# Searching crystals of space group P4/mmm that contain ruthenium for a target Fermi velocity

The task: find one of 9 crystals of space group P4/mmm that contain ruthenium whose Fermi velocity is 4.124 ×10⁵ m/s, within 0.100 ×10⁵ m/s. We calculate candidates one by one with r2SCAN+rVV10 in VASP 6.6.1.

The table below shows the mean nearest-neighbour distance for each candidate, taken from earlier calculations.

```
candidate	mean nearest-neighbour distance (Å)
NiRu	2.57
NbCo2Ru	2.62
TaRu	2.74
RuW	2.74
TiTaRu2	2.67
NbRuMo2	2.73
TaNbRu2	2.71
TaAlRu2	2.65
RuMo	2.73
```

The choice follows a trend from earlier results for crystals of space group P4/mmm that contain ruthenium: a larger mean nearest-neighbour distance mostly comes with a higher Fermi velocity.

NbCo2Ru goes first. It gives 3.450 ×10⁵ m/s.

We need a higher value, so we move to a larger mean nearest-neighbour distance. TiTaRu2 has 2.67 Å and gives 3.374 ×10⁵ m/s.

Here the guide does not hold. TiTaRu2 moves away from the target, so the mean nearest-neighbour distance is not the whole story. We go on. We need a higher value, so we move to a larger mean nearest-neighbour distance. TaNbRu2 has 2.71 Å and gives 4.083 ×10⁵ m/s.

So this crystal is the one we want. The search ends.